The goal is an effective electron mass of 0.4 mₑ, within 0.1 mₑ, found among 9 crystals that contain arsenic. The effective electron mass of each candidate is calculated in turn with PW91 in GPAW. Relaxation of the structures was done separately, with PBE. Here is the band gap of each candidate, from earlier calculations.

```
candidate      structure  band gap (eV)
AgHgAsS3              Cc           1.20
Al4Sb2AsP             P1           0.81
SrAgAsS3              Cc           1.96
Li2TaAsO6             R3           2.67
Au2BiAsO8             C2           1.06
Li3SbAs2O6          C2/m           0.58
Ga5AsP4             Imm2           1.22
Al3GaIn4As2P6         Pm           0.38
Li2Pt4BiAsO8        P4mm           0.51
```

For crystals that contain arsenic, the band gap and the effective electron mass have mostly risen together in earlier results. So we pick candidates with that in mind.

Candidate one is Au2BiAsO8, which gives 1.4 mₑ. The last result sits above the target. Next comes Al3GaIn4As2P6, with its smaller band gap of 0.38 eV, and it gives 0.1 mₑ. The linear estimate is a band gap of about 0.54 eV. Li2Pt4BiAsO8, whose band gap is 0.51 eV, comes nearest and gives 0.4 mₑ. This is the crystal we were looking for, so the search stops here.